### Search over pressure for the target minimum optical phonon frequency of TaS2 (CdI2 type)

We looked for the pressure at which the minimum optical phonon frequency of TaS2 (CdI2 type) comes to 242 cm⁻¹, allowing a tolerance of 1 cm⁻¹. Each run used PBE+D3(BJ) in VASP 6.6.1. Bear in mind that we can only look at 0, 2, 4 and 8 GPa, since those are the settings for which runs can be done here.

The first run, at 2 GPa, gives 236 cm⁻¹. The result lies below the target. To learn which way to move, a second run was made at 0 GPa, and it gives 228 cm⁻¹. A straight line through the last two runs reaches the target at about 3.5 GPa. The nearest available setting is 4 GPa, which gives 242 cm⁻¹. The search is finished: the result lies within the tolerance, reached in three runs.

The runs described in this entry are summarised below, in the order in which they were run.

| pressure (GPa) | min. optical phonon at Γ (cm⁻¹) |
|---|---|
| 2 | 236 |
| 0 | 228 |
| 4 | 242 |